# Screening of crystals that contain aluminium for a given elastic constant C44

We sought the crystal among 12 crystals that contain aluminium whose elastic constant C44 is 29.82 GPa, within 3.00 GPa. The elastic constant C44 was calculated for one candidate at a time with SevenNet-l3i5 in SevenNet.

The table below lists the formation energy of each candidate, taken from earlier calculations.

```
candidate            formation energy (eV/atom)
Ta2Al3Ir (P6_3/mmc)                      −0.605
LaAlGa2S6 (P4/mmm)                       −0.526
AlNiPtIr (R3m)                           −0.312
MgAlSi (P4/nmm)                          −0.011
Al2AsP (R3m)                             −0.572
Mg2AlGa3O8 (R-3m)                        −2.336
LaAl2BiO6 (Fm-3m)                        −2.661
Al5Ni (I4/mcm)                           −0.279
Ti2TaAl3 (P4/mmm)                        −0.365
TiAlAs2 (P-4m2)                          −0.399
AlGa3In2N6 (P3m1)                        −0.396
Sc2AlInO6 (R3)                           −2.852
```

Earlier results for crystals that contain aluminium show that those with a higher formation energy mostly have a lower elastic constant C44. This trend guides the choice of candidates.

TiAlAs2 was calculated first and gave an elastic constant C44 of 15.39 GPa. To raise the result, the next candidate needed a lower formation energy. Ta2Al3Ir, with −0.605 eV/atom, gave 53.93 GPa. The last two results define a straight line that reaches the target at a formation energy of about −0.476 eV/atom. The nearest remaining candidate, LaAlGa2S6 with −0.526 eV/atom, gave 0.20 GPa. With the result below the target, we turned to Al2AsP, whose formation energy of −0.572 eV/atom is lower. It yielded 30.84 GPa. It is therefore the crystal that was looked for. The search required four runs.